### Crystals of space group P4/mmm that contain iron: selection by density

The aim was to find which of 10 crystals of space group P4/mmm that contain iron had a density of 7.3 g/cm³, within 0.2 g/cm³. The density was calculated with PBE in VASP 6.6.1 for one candidate at a time.

The following table gives the mean atomic mass of each candidate, which was known before the search began.

```
candidate	mean atomic mass (u)
Ga2Fe	65.10
LaFeSO2	51.76
Sr3Fe2CuO6	44.51
Mn2FePd9	93.63
NaNb2FeO6	36.06
FeAgPt2	138.47
NaScFe2O4	30.45
FeNiN	42.85
MnFe4Co2Pt	73.91
Sr2FeNiO6	38.58
```

The choice of candidates was guided by earlier results for crystals of space group P4/mmm that contain iron, in which the density was mostly higher where the mean atomic mass was higher.

MnFe4Co2Pt was calculated first, and its density was found to be 10.0 g/cm³. Being too high, the result led to the choice of Sr3Fe2CuO6, a crystal with a lower mean atomic mass of 44.51 u, which yielded 5.4 g/cm³. A linear estimate based on the last two results gave a mean atomic mass of about 56.65 u. The candidate LaFeSO2, with 51.76 u, was closest and resulted in 6.0 g/cm³. A straight line through the last two results put the target at a mean atomic mass of about 67.47 u. Of the candidates left, Ga2Fe came nearest, at 65.10 u, and it gave 7.3 g/cm³. This crystal matched the target of 7.3 g/cm³, and the search ended after four runs.